A search over pressure for a target lattice parameter a in AlIr (CsCl type)

We want to find the pressure at which AlIr (CsCl type) has a lattice parameter a of 2.975 Å, to within 0.003 Å. The calculations are done with vdW-DF-cx in SIESTA 5.4.2. Keep in mind that calculations are possible at 0, 4, 8, 12 and 16 GPa and at no other settings.

We begin with 0 GPa, which yields 3.006 Å.

Known from physics: pressure usually shortens the lattice parameters. With the current value too high, the search moves to 8 GPa and obtains 2.975 Å. With this, the target of 2.975 Å is met within the tolerance, and the search stops.